Our aim is a mean nearest-neighbour distance of 2.5741 Å for Na3AlP2 (Ibam), within 0.0020 Å, by choosing the biaxial strain in the (001) plane. We find the right setting through PET-OMat-S+D3(BJ) calculations done with UPET 0.3.1. The settings open to us are limited to -4.5, -3, -1.5 and 0 %, so only these can be considered.

The first run, at 0 %, gives 2.6088 Å.

We know that stretching a crystal usually moves its atoms apart. With the current value too high, this points to -1.5 % as the next setting, and the run there gives 2.5917 Å.

If we draw a straight line through the last two results, it meets the target near -3.0 %. We therefore run at -3 %, the closest available setting, and obtain 2.5745 Å.

The result is within the tolerance of the target value, so no further runs are needed. In total the search took three runs.